Which biaxial strain in the (0001) plane brings the volume per atom of Ga2In2Se3S (P3m1) to 25.52 Å³? We accept anything within 0.03 Å³. To find out, we run PET-OMat-S+D3(BJ) in UPET 0.3.1. Nothing between the listed points is computed. The available settings are -1.5, -1, -0.5 and 0 %.

We start at -1 %. The result is 25.72 Å³. Right now we are too high. From physics, stretching a crystal usually gives it more volume. So the next run should use -1.5 %. That run gives 25.54 Å³. This is close enough to 25.52 Å³. We are done, after two runs.